## Target lattice parameter b for SiGe3O8 (Immm): search over pressure

This search targets a lattice parameter b of 6.211 Å, within 0.004 Å, for SiGe3O8 (Immm), varying the pressure. All runs use PET-OMat-S in UPET 0.3.1. Runs can be performed at 0, 1.5, 3, 4.5 and 6 GPa, and at no other setting.

At 0 GPa, the first run yields 6.250 Å. It is known that pressure usually shortens the lattice parameters. As the value was too high, the search moved to 3 GPa, and the result was 6.213 Å. This meets the target within the tolerance. In total, two runs were needed.